## Determination of the pressure that yields a target density in Cs2BaZrS4 (P-3m1)

This section determines the pressure at which the density of Cs2BaZrS4 (P-3m1) equals 4.256 g/cm³ to within 0.010 g/cm³, using PBE calculations in VASP 6.6.1. The set of settings at which runs are possible is limited to 0, 0.5, 1 and 2 GPa.

The initial run is made at 0 GPa and yields 4.100 g/cm³. The current value is too low. It is known that pressure raises the density. The search therefore moves to 0.5 GPa, which yields 4.183 g/cm³. From a linear estimate based on the last two runs, the target lies at about 0.94 GPa. The next run is therefore made at 1 GPa, the nearest available setting, and gives 4.256 g/cm³. The target, 4.256 g/cm³, is thus reached within the tolerance after three runs.